The aim is to find which of 10 crystals that contain gallium has a bulk modulus of 54.7 GPa to within 5.0 GPa. Candidates are taken one at a time and calculated with MACE-MPA-0 in MACE 0.3.16.

Earlier calculations provide the mean nearest-neighbour distance of every candidate, as summarized in the following table.

| candidate | structure | mean nearest-neighbour distance (Å) |
|---|---|---|
| GaIn2N3 | P3m1 | 2.080 |
| Ga4CO4 | Cmc2_1 | 1.904 |
| GaB2PN2 | I-4m2 | 1.765 |
| GaNi7P2 | I4/mmm | 2.301 |
| Li3Ga | Fm-3m | 2.764 |
| Ba6GaN5 | P6_3/mcm | 2.499 |
| AlGaCu2Te2Se2 | C2 | 2.500 |
| Sc3AlGa4O12 | P1 | 1.894 |
| Ga6Sb3As2P | P31m | 2.493 |
| Sc2GaCo | P4/mmm | 2.770 |

In crystals that contain gallium, as earlier results show, the bulk modulus mostly decreases as the mean nearest-neighbour distance becomes larger. This served as our guide in the search.

First we calculate Ba6GaN5 and obtain 47.4 GPa. Too low, so we move to a smaller mean nearest-neighbour distance. The candidate Ga6Sb3As2P has 2.493 Å and gives 55.9 GPa. Since this crystal meets the target, we stop here.